# Finding the strain along [0001] under uniaxial stress that gives AlIn2P3 (P3m1) the wanted minimum direct gap

The question here is what strain along [0001] under uniaxial stress brings the minimum direct gap of AlIn2P3 (P3m1) to 0.90 eV, to within 0.01 eV. Calculations with WC in FLEUR answer it. Before these calculations, the structures had been relaxed with PBE. Calculations were possible at -1.6, -0.8, 0, +0.8 and +1.6 %, and at no other settings.

Run 1 at 0 % comes out at 0.95 eV. That's too high, and one run doesn't show which way to go, so the next is at -1.6 %. It gives 1.05 eV. A straight line through the last two runs reaches the target at about +0.80 %. The nearest available setting is +0.8 %, which gives 0.90 eV. So +0.8 % it is, with 0.90 eV, close enough to 0.90 eV. That took three runs.